This search went through 12 crystals that contain magnesium to find one with a minimum direct gap of 3.13 eV, within 0.10 eV, with the minimum direct gap obtained for each candidate in turn from WC calculations in FLEUR. The crystal structures had been relaxed beforehand with PBE. The known mean atomic mass of each candidate is given below.

```
candidate   structure  mean atomic mass (u)
BaMg2AsP         P4mm                 58.37
MgSnO3            R-3                 38.20
SrMgS2           R-3m                 44.01
Mg8ZnCdO10       R-3m                 26.61
MgZn2SeS2        P3m1                 49.69
MgHgTeSe         Pmm2                107.87
MgCdTe2           R3m                 97.98
MgF2         fluorite                 20.77
Mg3Sb2          Pn-3m                 63.29
MgSiSb2         I-42d                 73.98
Mg3P2           Pn-3m                 26.97
MgTiO3           P4mm                 24.03
```

Previous results for crystals that contain magnesium pointed to a smaller minimum direct gap in those with a higher mean atomic mass, and this served as the guide for the search.

1. The first candidate was Mg3P2, whose minimum direct gap came out at 1.12 eV.
2. The value fell short of the target, so the search turned to a crystal with a lower mean atomic mass, MgF2 at 20.77 u. The result was 6.71 eV.
3. A linear estimate from the last two results placed the target near a mean atomic mass of 24.74 u. The closest remaining candidate was MgTiO3 (24.03 u), which gave 3.14 eV.

With this result close enough to 3.13 eV, the search among the crystals was complete.